Using HSE06 in the unnamed code, candidates among 12 crystals of four elements are calculated one by one until one has a minimum optical phonon frequency within 4.0 cm⁻¹ of 101.4 cm⁻¹.

Given data: the bulk modulus of every candidate, taken from earlier calculations.

```
candidate,bulk modulus (GPa)
InNiAuSn (P3m1),101.39
Zr3HfCN3 (Pm-3m),269.53
Ta2NbSiC4 (P3m1),220.03
SrZnCuGe2 (I-4m2),67.99
Zr3Al3Cu2Pt (P-62m),139.85
NiCuPdSn (Pmmm),152.31
Sr2NiCuAs2 (P-6m2),66.22
NiCuPdSb (Pmmm),145.89
Sr2NiCuSb2 (P-6m2),55.03
SrCuAuGe2 (I-4m2),77.11
HfTi3CN3 (Pm-3m),294.13
Ba2TaGaO6 (Fm-3m),171.97
```

For crystals of four elements, earlier results suggest that a higher bulk modulus mostly comes with a higher minimum optical phonon frequency. The candidates are picked with this in mind.

The first candidate is NiCuPdSn, with a minimum optical phonon frequency of 115.9 cm⁻¹. To bring the value down, Zr3Al3Cu2Pt is taken next, since its bulk modulus is lower (139.85 GPa). The result is 122.2 cm⁻¹. The rule of thumb fails for Zr3Al3Cu2Pt, whose result moved away from the target. Since bulk modulus does not settle it alone, the search goes on. To bring the value down, InNiAuSn is taken next, since its bulk modulus is lower (101.39 GPa). The result is 98.7 cm⁻¹. Match found. The search is complete after three runs.